There are 11 crystals that contain nitrogen to choose from. We look for one with a minimum direct gap of 2.545 eV, within 0.100 eV. The minimum direct gap is calculated with G0W0@PBEsol in VASP, one candidate at a time. The structures used here come from an earlier relaxation with r2SCAN. The following table gives the known mean atomic mass of every candidate.

```
candidate          mean atomic mass (u)
GaN (zinc blende)                 41.87
ZrPN3 (Amm2)                      32.84
GaBN2 (P-4m2)                     27.14
Sc3AlN4 (Pmmm)                    27.23
YScInN3 (I4mm)                    48.45
Sc2AlIn3N6 (C2/m)                 45.45
YGaN2 (P-4m2)                     46.66
Sc3AlInN5 (Cm)                    34.67
MgCN2 (R-3m)                      16.08
YN (rock salt)                    51.46
AlIn3N4 (Pm)                      53.43
```

For crystals that contain nitrogen, earlier results link two properties. A higher mean atomic mass mostly comes with a smaller minimum direct gap. We pick candidates with this in mind.

First comes AlIn3N4. The calculated minimum direct gap is 0.942 eV.

The last result is too low. We therefore try GaN, whose mean atomic mass of 41.87 u is lower. This gives 2.916 eV.

Draw a straight line through the last two points. It meets the target at a mean atomic mass of about 44.04 u. We take Sc2AlIn3N6, with 45.45 u, which gives 3.105 eV.

The result for Sc2AlIn3N6 moved away from the target. This goes against the rule of thumb. So the mean atomic mass is not all that counts. We continue the search. We are above the target. Next is YScInN3, with a higher mean atomic mass of 48.45 u. Its result is 1.495 eV.

The last two results give a linear estimate. The target should lie at a mean atomic mass of about 46.49 u. Among those left, YGaN2 is closest at 46.66 u. It yields 2.549 eV.

The result is close enough to the target. This crystal is the answer.